# Finding the strain along [100] under uniaxial stress that gives W3MoO12 (I4mm) a target density

Question: at which strain along [100] under uniaxial stress does the density of W3MoO12 (I4mm) come to 6.347 g/cm³, within 0.009 g/cm³? I answer it with PBEsol calculations in GPAW. Only -2.4, -1.2, 0, +1.2 and +2.4 % can be computed, so I stay with those.

Starting point 0 %. Result: 6.266 g/cm³.

The value so far is too low. Since stretching a crystal usually lowers its density, I moved to −1.2 %, which gave 6.308 g/cm³.

From a straight line through the last two runs: about −2.3 %. Next run at −2.4 %, the closest I can use. Result: 6.345 g/cm³.

Done. −2.4 % gives 6.345 g/cm³, close enough to 6.347 g/cm³.

The table lists every run so far, in the order of execution.

```
strain (%),density (g/cm³)
0,6.266
-1.2,6.308
-2.4,6.345
```